# Locating the pressure that yields a desired lattice parameter a for InAsO4 (Cmmm)

We determine the pressure at which InAsO4 (Cmmm) attains a lattice parameter a of 6.437 Å to within 0.009 Å, using PET-OMat-S in UPET 0.3.1. Only the settings 0, 2.5, 5 and 10 GPa are admissible for the calculations.

Starting from 0 GPa, the calculation gives 6.513 Å. 5 GPa is chosen next because the value is too high and pressure usually shortens the lattice parameters. This run gives 6.464 Å. A linear estimate from the last two points places the target near 7.8 GPa. We run the closest setting, 10 GPa, and obtain 6.421 Å. Neither 5 GPa nor 10 GPa, which are neighbours in the set of available settings, reaches the target of 6.437 Å within the tolerance, although their results lie on opposite sides of it. 10 GPa gives the closest value, 6.421 Å. A linear estimate places the target at roughly 8.1 GPa.